# Picking one of the crystals with the fluorite structure by its shear modulus

The task is to find, among 12 crystals with the fluorite structure, a crystal with a shear modulus of 70.8 GPa give or take 4.0 GPa. We work through the candidates one by one, using PET-OMat-S in UPET. For each candidate, the mean nearest-neighbour distance is already known from earlier calculations. The values are collected in the following table.

```
candidate  mean nearest-neighbour distance (Å)
CuSn2                                    2.814
CoSi2                                    2.320
CoCu2                                    2.380
CoGe2                                    2.448
TiAl2                                    2.687
LaH2                                     2.448
TiO2                                     2.094
LuH2                                     2.171
HfO2                                     2.196
SnO2                                     2.230
ZrO2                                     2.216
NiSi2                                    2.351
```

Earlier results show that, for crystals with the fluorite structure, the shear modulus is mostly lower where the mean nearest-neighbour distance is larger. This is the rule we use to pick candidates.

Starting with LuH2, we find a shear modulus of 58.4 GPa.

That is too low, so next we take a crystal with a smaller mean nearest-neighbour distance: TiO2, whose mean nearest-neighbour distance is 2.094 Å. It gives 73.3 GPa.

This is the crystal we were looking for.